Which of the 15 hafnium-doped crystals that contain oxygen reaches a change in volume per atom of 3.7 %, within 0.3 %, follows from calculations with PET-OMat-S in UPET, run for one candidate at a time. The following table gives the distance to the site's neighbours of each candidate from earlier calculations.

| candidate | crystal structure | defect | mean distance to neighbours (Å) |
|---|---|---|---|
| Y2TaNbO8 | C2 | Hf-doped, cell of 24 atoms | 2.2347 |
| Sc2Si2O7 | C2/m | Hf-doped, cell of 33 atoms | 2.0974 |
| GeSnO4 | Cmmm | Hf-doped, cell of 24 atoms | 2.0758 |
| Ba2TaAlO6 | Fm-3m | Hf-doped, cell of 40 atoms | 2.0662 |
| TiO | NiAs type | Hf-doped, cell of 36 atoms | 2.1969 |
| SrTiO3 | I4/mcm | Hf-doped, cell of 40 atoms | 2.0630 |
| ScBiO3 | R3c | Hf-doped, cell of 30 atoms | 2.1063 |
| Ba2TaBiO6 | R-3 | Hf-doped, cell of 40 atoms | 2.1571 |
| BaSb2O6 | P-31m | Hf-doped, cell of 27 atoms | 2.1004 |
| WSnO5 | Cm | Hf-doped, cell of 42 atoms | 2.0690 |
| LaYAl2O6 | R32 | Hf-doped, cell of 40 atoms | 2.1308 |
| Ba3V2O8 | R-3m | Hf-doped, cell of 26 atoms | 1.9452 |
| LaYO3 | P-3m1 | Hf-doped, cell of 30 atoms | 2.2298 |
| La2TiZnO6 | R-3 | Hf-doped, cell of 30 atoms | 2.0985 |
| LuYTa2O8 | P2 | Hf-doped, cell of 24 atoms | 2.1099 |

The search relies on a trend from earlier results for hafnium-doped crystals that contain oxygen: where the distance to the site's neighbours is larger, the change in volume per atom is mostly smaller.

The search starts with Hf-doped SrTiO3, whose change in volume per atom comes out at 2.7 %. The value is too low, so Hf-doped Ba3V2O8, with a smaller distance to the site's neighbours of 1.9452 Å, comes next and gives 3.8 %. This matches the target of 3.7 %, and the search ends after two runs.